We look for the shear strain between [110] and [001] at which SiGe (zinc blende) has a band gap of 0.21 eV. A result within 0.02 eV of this counts as a match. All runs use PBE in FLEUR MaX-R8.1. The atomic positions and cell shapes come from an earlier relaxation with r2SCAN. We cannot choose any setting we like here. The only ones we can run are 0, +1.8, +3.6 and +5.4 %.

The first run, at 0 %, gives 0.57 eV. A value that is too high at an extreme setting narrows the search a good deal: only the settings on one side are left. Following this, we move on to +1.8 %. The calculation gives 0.48 eV.

We moved in the right direction, but not far enough. So we go on to +3.6 % and get 0.36 eV. If we draw a straight line through the last two results, it meets the target at roughly +5.9 %. We take the closest available setting, +5.4 %, and get 0.21 eV. This is within the tolerance, so we stop. In total the search needed four runs.